# The lattice parameter c of KLiTe (P4/nmm) as a function of pressure

For KLiTe (P4/nmm), the pressure is sought at which the lattice parameter c equals 7.42 Å to within 0.02 Å. The calculations employ PBEsol and were run in Quantum ESPRESSO. Only the settings 0, 1, 2 and 4 GPa are open to calculation in the present work.

The initial run was made at 0 GPa and produced 7.63 Å. Because pressure usually shortens the lattice parameters, a value that is too high indicates which side of the range to pursue. The run at 2 GPa was chosen on that basis and yields 7.41 Å. The tolerance is met, and the search is accordingly closed. An interpolation between the runs indicates that a value of exactly 7.42 Å corresponds to roughly 1.91 GPa.